### Screening crystals of three elements for a wanted Debye temperature

Using MACE with MACE-MPA-0, candidates among 13 crystals of three elements are calculated one by one until one has a Debye temperature of 729.53 K, within 20.00 K.

Listed below is the mean atomic mass of every candidate, known in advance.

```
candidate,structure,mean atomic mass (u)
ZnCoTe2,R-3m,94.88
K2TaI6,Fm-3m,113.39
MnFe4Ni11,Cm,57.75
NaLi2Pb,Heusler,61.02
TiGeO4,Cmmm,30.75
LaYSe3,P3m1,92.95
In2AgAu2,P-3m1,146.29
MnFe3B4,Pm,33.21
CdCoAs,P4/nmm,82.09
Ni2CuSn,Pmmm,74.91
Mg4Ta2O9,P3c1,40.21
Y2CO,R-3m,51.46
NiCu3Ru2,P-3m1,75.25
```

Earlier results for crystals of three elements show that those with a higher mean atomic mass mostly have a lower Debye temperature. This guides the choice. Starting with Ni2CuSn, the Debye temperature comes out at 362.25 K. The result lies below the target. The next candidate therefore has a lower mean atomic mass: TiGeO4, at 30.75 u, which gives 719.38 K. That matches. Search done after two runs.